**OsSb2 (Pnnm): locating the strain along [100] under uniaxial stress that yields a chosen band gap**

This entry records a search for the strain along [100] under uniaxial stress at which OsSb2 (Pnnm) has a band gap of 0.528 eV, to within 0.008 eV. All runs use GLLB-SC in GPAW 26.7.0. Structural relaxation was carried out separately, with r2SCAN, before the present calculations. Calculations could be carried out only at the following settings: -2, -1, 0, +1 and +2 %.

The initial run at +2 % returned 0.369 eV. Because the first run was made at the extreme setting and its result was too low, the search can proceed in one direction only. The run at 0 % followed and gave 0.445 eV. According to a linear estimate based on the last two runs, the target lies at about −2.2 %. The nearest possible setting is −2 %, and it gave 0.526 eV. The target is thus met within the tolerance, and the search concludes.

The table below records each of these runs in the sequence in which it was performed.

```
strain (%)  band gap (eV)
2                   0.369
0                   0.445
−2                  0.526
```